This section looks for a volume per atom of 10.842 Å³, within 0.600 Å³, among 8 crystals that contain antimony. We compute the volume per atom of each candidate separately, with PBE in VASP. The table below gives the known mean atomic mass of each candidate.

```
candidate,structure,mean atomic mass (u)
Nb3Sb,Pm-3n,100
GaInSbAs,Pm,95
Li4NbSbO6,C2,28
AlGaSbP,Pm,62
AlGaIn3Sb5,P1,105
Ga2InSbAs2,Cm,88
GaIn2Sb3,Pm,111
In4Sb3As,Amm2,112
```

The choice follows a trend seen in earlier results for crystals that contain antimony. Those with a higher mean atomic mass mostly have a larger volume per atom. The search begins with Ga2InSbAs2, which gives a volume per atom of 27.668 Å³. The value exceeds the target. A lower mean atomic mass is called for. Li4NbSbO6 has 28 u and gives 10.875 Å³. This meets the target of 10.842 Å³, so the search ends here.